This section looks for a density of states near the Fermi level of 0.382 states/eV per atom, to within 0.010 states/eV per atom, among 11 crystals of space group P4/mmm that contain nitrogen. The density of states near the Fermi level of each candidate is computed separately with PBEsol in ABINIT.

Values of the mean nearest-neighbour distance for all candidates were available from earlier calculations and are collected below.

```
candidate  mean nearest-neighbour distance (Å)
ZrTi3N4                                 2.0875
Mn2GaNiN                                2.0218
CrMoN2                                  2.0946
HfTaCN                                  2.2301
ZrTaCN                                  2.2435
CsWN2F                                  2.2088
Ti4CN3                                  2.1033
Hf3TaN4                                 2.2152
TiNbN2                                  2.1463
KWN2F                                   2.1546
TiTaCN                                  2.1567
```

For crystals of space group P4/mmm that contain nitrogen, earlier results indicate that the density of states near the Fermi level is mostly lower where the mean nearest-neighbour distance is larger. The choice of candidates follows this.

A first calculation for CrMoN2 gives 0.731 states/eV per atom. This lies above the target. With its larger mean nearest-neighbour distance of 2.2435 Å, ZrTaCN is calculated next and gives 0.323 states/eV per atom. A straight line through the last two results puts the target at a mean nearest-neighbour distance of about 2.2220 Å. Of the remaining candidates, Hf3TaN4 comes nearest (2.2152 Å) and gives 0.303 states/eV per atom. The result for Hf3TaN4 moved away from the target, against the rule of thumb, so the mean nearest-neighbour distance is not all that counts. The search continues. Being below the target, this calls for a smaller mean nearest-neighbour distance. KWN2F, at 2.1546 Å, gives 0.292 states/eV per atom. Contrary to the rule of thumb, KWN2F lies further from the target. The mean nearest-neighbour distance alone does not decide the result, and the search goes on. Being below the target, this calls for a smaller mean nearest-neighbour distance. Ti4CN3, at 2.1033 Å, gives 0.380 states/eV per atom. This meets the target: Ti4CN3, at 0.380 states/eV per atom.